### The biaxial strain in the (10-10) plane at which ZrMoN2 (P-6m2) reaches a desired strain normal to the plane

To find where the strain normal to the plane of ZrMoN2 (P-6m2) comes to -0.842 %, within 0.200 %, we vary the biaxial strain in the (10-10) plane and calculate each setting with r2SCAN in VASP. Only the settings -2, -1, +1 and +2 % are available for calculation.

Starting at +2 %, we get -1.497 %. The value so far is too low. Since a crystal that is stretched in a plane usually gets thinner across it, the next run moves to -1 %, which gives 0.859 %.

Fitting a straight line to the last two runs, we expect the target at about +1.2 %. The run at +1 %, the nearest setting, returns -0.777 %. That is within the tolerance, so the search stops here.